For Sc4AlN5 (I4/mmm), the maximum zone-centre phonon frequency without LO shift is to be brought to 757.8 cm⁻¹, within 2.0 cm⁻¹, by choice of pressure. Each run is a calculation with PBE in the unnamed plane-wave code. The set of settings for which results can be obtained is limited to 0, 2.5, 5, 7.5 and 10 GPa.

First run: 10 GPa, result 774.0 cm⁻¹.

The first run used a setting at one end of the range, and its value was too high. Only settings on one side remain, so the next run uses 5 GPa. It gives 759.1 cm⁻¹. The tolerance is met, so no further run is needed.